Which of the crystals that contain zirconium has the wanted elastic constant C11

The task is to find, among 10 crystals that contain zirconium, one whose elastic constant C11 equals 162.5 GPa within 5.0 GPa. Calculations with MACE-MPA-0 in MACE 0.3.16 are done one candidate at a time.

We begin with known results. Earlier calculations provide the mean nearest-neighbour distance of each candidate, as listed below.

| candidate | mean nearest-neighbour distance (Å) |
|---|---|
| Sr2ZrHfO6 (P4/m) | 2.203 |
| ZrHfPb2O6 (R3m) | 2.133 |
| ZrNbRu2 (P4/mmm) | 2.781 |
| ZrHfVN3 (P-3m1) | 2.193 |
| Zr2PC (P4/mmm) | 2.513 |
| Zr4AlCdC2 (P-6m2) | 2.506 |
| Ca2ZrTiO6 (P4/mmm) | 2.144 |
| ZrCrRu2 (P4/mmm) | 2.687 |
| ZrZn2In (P4/mmm) | 2.956 |
| BaZrS3 (P3m1) | 2.693 |

We draw on earlier results for crystals that contain zirconium. In these, a larger mean nearest-neighbour distance usually comes with a lower elastic constant C11. The search is guided accordingly.

The starting candidate is ZrHfPb2O6. The value obtained is 231.5 GPa. This is too high. The next candidate should have a larger mean nearest-neighbour distance. We take Zr4AlCdC2, with a mean nearest-neighbour distance of 2.506 Å. It gives 213.9 GPa. The result lies above the target. We therefore turn to a crystal with a larger mean nearest-neighbour distance: ZrCrRu2, at 2.687 Å. Its value is 264.8 GPa. Contrary to the guide, ZrCrRu2 took us further from the target. Evidently the mean nearest-neighbour distance does not decide everything. We go on. A crystal with a larger mean nearest-neighbour distance is required, as the last value is too high. ZrZn2In, whose mean nearest-neighbour distance is 2.956 Å, yields 163.0 GPa. The result matches the target of 162.5 GPa. This crystal is the one sought.